**Screening point defects in crystals that contain germanium for a given gap between filled and empty levels**

The aim is to find which of 11 point defects in crystals that contain germanium has a gap between filled and empty levels of 4.99 eV, to within 0.20 eV. The gap between filled and empty levels is calculated for one candidate at a time with HSE06 in the unnamed code. The candidates and their distance to the site's neighbours, as obtained in earlier calculations, are tabulated below.

| candidate | crystal structure | defect | mean distance to neighbours (Å) |
|---|---|---|---|
| ZnGeN2 | Pna2_1 | F-doped, cell of 32 atoms | 2.217 |
| CaGe2O5 | Pbam | Si-doped, cell of 32 atoms | 1.749 |
| Cu2GeTeS2 | Imm2 | As-doped, cell of 30 atoms | 2.377 |
| CdGeP2 | I-42d | N-doped, cell of 32 atoms | 2.150 |
| InGeTe3 | – | 4.17% P, sheet | 2.298 |
| Si6Ge3Sn | Imm2 | As-doped, cell of 30 atoms | 2.457 |
| SiGe4SnN8 | I-4 | In-doped, cell of 28 atoms | 2.097 |
| MgGeO3 | R-3 | 4.17% S | 2.254 |
| Zn2GeSnAs4 | I-4 | In-doped, cell of 40 atoms | 2.614 |
| CuAgHgGeTe4 | I-4 | In-doped, cell of 32 atoms | 2.783 |
| Mg2GeO4 | spinel | Se-doped, cell of 56 atoms | 2.182 |

For point defects in crystals that contain germanium, previous results indicate that the gap between filled and empty levels is mostly smaller where the distance to the site's neighbours is larger, and the search makes use of this.

1. Starting with As-doped Cu2GeTeS2 gives a gap between filled and empty levels of 0.00 eV.
2. The value falls short of the target, so the next candidate should have a smaller distance to the site's neighbours. Si-doped CaGe2O5, at 1.749 Å, gives 4.91 eV.

With this the search is complete after two runs: this is the crystal required.